Among 12 crystals that contain germanium, the task is to find a crystal whose minimum direct gap is 1.0 eV to within 0.2 eV. The minimum direct gap is calculated with HSE06@PBE, in GPAW 26.7.0, candidate by candidate. All structures were relaxed with PBE before these calculations. Listed below is the mean atomic mass of each candidate, known beforehand.

```
candidate,structure,mean atomic mass (u)
HfSiGe2O8,Immm,40.0
SiGe2SnO8,P2/m,35.0
HfGePb2N4,Cm,90.2
GeSiC2,R3m,31.2
GeSnO4,I-4,42.6
RbGeI3,cubic perovskite,107.8
Si4GeSnO12,C2,27.5
Si2Ge3Sn,Imm2,65.5
MgGeSeS,R3m,52.0
GeC3,P-4m2,27.2
HfSi2GeO8,Cm,36.3
PbGeO3,R32,65.6
```

Earlier results for crystals that contain germanium show that those with a higher mean atomic mass mostly have a smaller minimum direct gap, which guides the choice. Starting with GeSnO4, the calculated minimum direct gap is 4.6 eV. Above target. Next is RbGeI3, whose mean atomic mass is higher, at 107.8 u. It returns 1.1 eV. The search ends with this crystal, which meets the target after two runs.